### Mg5Zn3S8 (R3m): finding the pressure that gives the wanted effective hole mass

I wanted the pressure at which Mg5Zn3S8 (R3m) has an effective hole mass of 0.85 mₑ, to within 0.01 mₑ. To find it, I ran PBE in CP2K. The only settings available for runs are 0, 2.5, 5 and 10 GPa.

I started at 0 GPa, which gives 0.90 mₑ.

Since the starting setting was already an extreme one and the result was too high, I could only move in one direction. The next run, with 5 GPa, gives 0.86 mₑ.

That is within the tolerance, so the search ends here.